Among 8 crystals with the zinc-blende structure, one with a band gap of 4.49 eV, within 0.10 eV, was to be found. Candidates were calculated one at a time with PBE+D2 in Quantum ESPRESSO. The table below gives the mean nearest-neighbour distance for each candidate, as obtained in earlier calculations.

| candidate | mean nearest-neighbour distance (Å) |
|---|---|
| CuI | 2.575 |
| SiC | 1.885 |
| BN | 1.564 |
| InN | 2.162 |
| AlN | 1.898 |
| BP | 1.955 |
| SiGe | 2.386 |
| BAs | 2.067 |

Earlier results for crystals with the zinc-blende structure show that those with a larger mean nearest-neighbour distance mostly have a smaller band gap, and this was used to guide the choice of candidates. The first candidate taken was BAs, and its band gap came out as 1.20 eV. Too low a result was obtained, and the next candidate, BN, was picked for its smaller mean nearest-neighbour distance of 1.564 Å. Its result is 4.48 eV. The tolerance is met, so this is the crystal that was being looked for.